# Strain along [110] under uniaxial stress as a means of setting the minimum optical phonon frequency of Si (diamond)

The aim is to find the strain along [110] under uniaxial stress at which Si (diamond) has a minimum optical phonon frequency of 503.53 cm⁻¹, to within 0.20 cm⁻¹. Calculations were carried out with PBE in VASP. Calculations are available only at -1.5, -0.75, +0.75 and +1.5 %.

The value obtained at +1.5 %, the starting point, is 494.90 cm⁻¹. With the first run at the outermost setting and its value too low, only settings on the opposite side are left to consider. The next run, at +0.75 %, gives 498.81 cm⁻¹. From a linear estimate based on the last two runs, about -0.16 % is expected to give the target. The calculation is therefore run at -0.75 % and returns 502.98 cm⁻¹. Since the last change was in the correct direction but insufficient, -1.5 % is tried next and yields 503.57 cm⁻¹. This result is close enough to the target, within the stated tolerance, and the search ends at this point. Between the runs, interpolation gives about -1.449 % as the setting for precisely 503.53 cm⁻¹.